For NbC (rock salt), we look for the share of C replaced by N giving a mean nearest-neighbour distance of 2.228 Å, accepting results within 0.001 Å. The calculations use PET-OMat-S in UPET 0.3.1. The workflow supports runs at the following settings only: 0, 25, 50, 75 and 100 %.

We start at 0 %, which gives 2.252 Å. The first run used a setting at the end of the available range, and its result was too high. Only settings on one side therefore remain, and the next to try is 50 %, which gives 2.240 Å.

The change was in the right direction but too small, so we go further, to 75 %, which yields 2.234 Å. A linear estimate from the last two results puts the target at roughly 100 %, so the next run is at 100 %. It gives 2.228 Å. With this value inside the tolerance, the workflow finishes.

For reference, the runs are tabulated below in the sequence in which they were made.

<table>
<tr><th>share replaced (%)</th><th>mean nearest-neighbour distance (Å)</th></tr>
<tr><td>0</td><td>2.252</td></tr>
<tr><td>50</td><td>2.240</td></tr>
<tr><td>75</td><td>2.234</td></tr>
<tr><td>100</td><td>2.228</td></tr>
</table>